Calculations with PBEsol in Quantum ESPRESSO 7.5 were used to determine at which strain along [1-100] under uniaxial stress the volume per atom of Al2TeC (R3m) comes to 18.59 Å³, within 0.02 Å³. Runs are available at -3, -2, -1 and 0 % and at no other settings, which means the setting in question can only be one of these.

Starting at 0 %, the calculation gives 18.94 Å³. It is known that stretching a crystal usually gives it more volume. With the current value too high, this pointed the search toward -1 %, and the run there gave 18.84 Å³. Drawing a straight line through the two most recent points puts the target at roughly -3.5 %, and the run at -3 %, the nearest available setting, yields 18.59 Å³. Since the value is within the tolerance, the search ends at this run, having used three runs in total.